We look for the share of Sb replaced by As at which Al3GaSb4 (P-43m) has a lattice parameter a of 5.76 Å. A deviation of up to 0.02 Å is accepted. The calculations use PBEsol in VASP 6.6.1. The available settings are limited to 0, 25, 50, 75 and 100 %.

The search starts at 50 %. The result is 5.92 Å.
This value is too high. One run does not show which way to go. A second run is therefore made at 0 %. It gives 6.16 Å.
The last two runs define a straight line. That line meets the target at about 83 %. The next run is at the nearest available setting, 75 %, and gives 5.80 Å.
The last step moved toward the target but fell short. So the next setting is 100 %, further along. The result is 5.68 Å.
No available setting meets the target. The results for 75 % and 100 % lie on either side of 5.76 Å. Both miss the tolerance. The closest is 75 %, which gives 5.80 Å. Straight-line interpolation puts the target at about 83 %.